The density of MgZnO2 (R3m) should come to 4.172 g/cm³ (tolerance 0.010 g/cm³). The biaxial strain in the (0001) plane is varied, and each setting is calculated with PBEsol in the unnamed plane-wave code. The available settings are -1.2, 0, +1.2 and +2.4 %, and no others can be run.

At 0 % the result is 4.270 g/cm³. Stretching a crystal usually lowers its density. With the value too high, that points to +2.4 % as the next setting. Result: 4.145 g/cm³. Between 0 % and +2.4 % the value must cross the target. At +1.2 % the result is 4.207 g/cm³. Result: no setting found. The target, 4.172 g/cm³, lies between what +1.2 % and +2.4 % give. These two are neighbours and both fall outside the tolerance. Of the two, +2.4 % is closer, at 4.145 g/cm³. A linear estimate places the target near +1.9 %.